ReMoSe3S (P3m1): search over pressure for a target density of states near the Fermi level

Task: find the pressure at which the density of states near the Fermi level of ReMoSe3S (P3m1) reached 0.52 states/eV per atom, within 0.01 states/eV per atom. Calculations were run with LDA in SIESTA. Runs were possible only at 0, 1, 2 and 4 GPa.

A first calculation at 0 GPa gave 0.57 states/eV per atom. The first run had used a setting at one end of the range, and its result was too high. Only settings on one side were left, so 1 GPa came next. It gave 0.54 states/eV per atom.

A straight line through the last two runs reached the target at about 1.7 GPa. The nearest available setting was 2 GPa, which gave 0.52 states/eV per atom. That met the target within the tolerance. The search was closed after three runs.